I searched for the biaxial strain in the (110) plane that gives LaAlO3 (cubic perovskite) a density of 6.732 g/cm³, accepting a deviation of 0.030 g/cm³. All runs used PBEsol with GPAW. Please keep in mind that only -3, -1.5, 0, +1.5 and +3 % can be computed. Intermediate settings are not accessible.

At 0 %, the calculation gives 6.573 g/cm³. Because stretching a crystal usually lowers its density, and the current value is too low, the appropriate next step is −3 %. The run there gives 6.865 g/cm³. A straight line through the last two runs reaches the target at about −1.6 %. The nearest available setting is −1.5 %, which gave 6.718 g/cm³. With the result inside the tolerance, the search stops at this point.